This section asks which strain along [110] under uniaxial stress gives SnSb (P4/mmm) a volume per atom of 28.35 Å³, within 0.01 Å³. Each run is a PET-OMAD-S calculation in UPET. The calculations are limited to a fixed set of settings, namely -0.75, 0, +0.75 and +1.5 %.

We start at 0 %, which gives 28.25 Å³. So far the value is too low. Since stretching a crystal usually gives it more volume, the next run moves to the side that this points to, with +1.5 %, and gives 28.35 Å³. This meets the tolerance, and the search ends here, having taken two runs in total.